### Screening crystals that contain germanium by band gap

The task: find one of 12 crystals that contain germanium whose band gap is 7.0 eV, within 0.3 eV. We calculate candidates one by one with PBE0 in the unnamed code. The geometries are those relaxed with r2SCAN, not with the method used for the values. We already know the mean atomic mass for each candidate:

| candidate | structure | mean atomic mass (u) |
|---|---|---|
| GeBi2Te4 | I-4m2 | 143.0 |
| Zr3GeO8 | Pmmm | 39.5 |
| Li4GeCO6 | C2 | 17.4 |
| Si4Ge | C2/m | 37.0 |
| GeBi2Te3Se | Imm2 | 136.1 |
| Sc2GeTe2S2 | Imm2 | 68.8 |
| Zn2SiGeSb4 | I-4 | 89.8 |
| GeBi2Te2S2 | I-4m2 | 115.7 |
| Hf3GeO8 | P-43m | 61.3 |
| Si3GeO8 | P3 | 23.7 |
| Sc2GeTe3Se | Imm2 | 89.2 |
| HfGe3O8 | P-42m | 43.7 |

The choice follows a trend from earlier results for crystals that contain germanium: a higher mean atomic mass mostly comes with a smaller band gap. Zn2SiGeSb4 goes first. It gives 1.3 eV. Too low. Li4GeCO6 has a lower mean atomic mass, 17.4 u. Its result is 7.1 eV. So this crystal is the one we want. The search ends.